The task is to find which of 10 crystals that contain germanium has an effective electron mass of 0.50 mₑ, within 0.02 mₑ. The effective electron mass is calculated for one candidate at a time with PBE in the unnamed plane-wave code.

Values of minimum direct gap for each candidate, from earlier calculations, are listed below.

```
candidate,structure,minimum direct gap (eV)
Mg3CdGe4O8,Pm,1.40
Sc2SiGeO7,Cm,4.52
HfGeO4,P-4m2,1.03
ZnCdGeO4,Pmma,0.71
HfSi4GeN8,Pm,2.83
Si2GeSnO8,C2,3.34
SiGeSn2O8,Cmm2,1.19
TaInGe2O6,P4/mmm,1.59
Li2GeO3,Cmc2_1,3.72
Si14GeSn,P-4m2,0.33
```

Earlier results show that effective electron masses of crystals that contain germanium mostly rise with their minimum direct gaps. The choice of candidates follows this. HfGeO4 is calculated first and gives 0.24 mₑ. The result falls short of the target. The next candidate has a larger minimum direct gap: TaInGe2O6 (1.59 eV), which gives 0.28 mₑ. Below target. Next is HfSi4GeN8, with a larger minimum direct gap (2.83 eV). Result: 0.51 mₑ. This is the required crystal. The search is complete after three runs.